Ni2Pd4Ge3 (Amm2): control of the volume per atom by variation of the biaxial strain in the (001) plane

The question addressed here is which biaxial strain in the (001) plane yields a volume per atom of 14.42 Å³ for Ni2Pd4Ge3 (Amm2), within 0.01 Å³. It is answered by MACE-MPA-0 calculations in MACE 0.3.16. The settings accessible to the calculations are restricted to -2, -1, 0, +1 and +2 %.

Starting at 0 %, the calculation yields 14.46 Å³. Because stretching a crystal usually gives it more volume, and the current value is too high, the search was moved to -2 %. There, 14.33 Å³ was obtained.

A straight line through the last two results reaches the target at about -0.6 %. The nearest available setting, -1 %, gives 14.39 Å³. The search was ended without a match. Although 14.42 Å³ lies between the results of -1 % and 0 %, adjacent in the set of available settings, both deviate by more than the tolerance. The nearest value, 14.39 Å³, was obtained with -1 %, and interpolation places the target at about -0.6 %.